The strain normal to the plane of WSeS (P-3m1) should come to 0.81 %, give or take 0.07 %. We vary the biaxial strain in the (0001) plane and compute the strain normal to the plane with PET-MAD-S 1.6+D3(BJ) in UPET 0.3.1. We can only run the calculations at -2, -1, +1 and +2 %.

At +2 %, the first run gives -0.57 %. The value so far is too low. Since a crystal that is stretched in a plane usually gets thinner across it, the next setting is -1 %. It gives 0.38 %. A straight line through the last two runs reaches the target near -2.4 %. The closest available setting is -2 %, which gives 0.79 %. That matches 0.81 % within the tolerance, and the search is done.